Here we search for the biaxial strain in the (001) plane that gives LaYGa4Pt4 (P4mm) an in-plane stress of 0.476 GPa, within 0.100 GPa, using PET-OMat-S in UPET. Only the settings -2, -1, +1 and +2 % are available for runs.

Start with -2 %: the result is -1.780 GPa. So far the result is too low. We know that more stretching needs more tensile stress, so we move to -1 % and get -0.791 GPa. A straight line through the last two runs reaches the target at about +0.3 %. The nearest available setting is +1 %, which gives 0.426 GPa. The result is within the tolerance, so no more runs are needed. The search took three runs.